# A worked search: matching a target minimum direct gap among crystals of space group Cm

Here we search 10 crystals of space group Cm for one with a minimum direct gap of 2.21 eV, with a tolerance of 0.20 eV. Each step is an mBJ calculation in VASP for a single candidate. The geometry of each crystal comes from an earlier relaxation with r2SCAN, a separate method.

Here is the mean atomic mass of each candidate, known before the search begins.

| candidate | mean atomic mass (u) |
|---|---|
| Al2Ga3InN6 | 38.50 |
| YScAl4N6 | 27.15 |
| Al3GaS6 | 34.30 |
| MgZn3O4 | 35.56 |
| Y2SiGeO7 | 35.50 |
| Al3GaSe6 | 62.45 |
| Hf2Sn2SeS7 | 74.82 |
| LaSc5Al2O12 | 30.48 |
| Al3GaO6 | 24.67 |
| Y3Sc2In3N8 | 50.82 |

Earlier results tell us something helpful about crystals of space group Cm: those with a higher mean atomic mass mostly have a smaller minimum direct gap. We let this guide the search.

1. We start with Al2Ga3InN6. The calculation gives 2.72 eV.
2. We are above the target, so we go to Y3Sc2In3N8, whose mean atomic mass of 50.82 u is higher. This gives 2.14 eV.

This is within the tolerance of the target, so this crystal is the one we were looking for.